Using PBEsol in GPAW, I searched for the share of Ta replaced by V at which the calculated mean nearest-neighbour distance of Ta2O5 (C2/c) equals 1.90 Å to within 0.01 Å. Calculations can be carried out only at the following settings: 0, 25, 50, 75 and 100 %.

I began at 50 % and obtained 1.80 Å.

With the result below the target and no direction yet known, I tried 0 % next, which gave 1.90 Å.

This lies within the tolerance around the target of 1.90 Å, so I ended the search after two runs.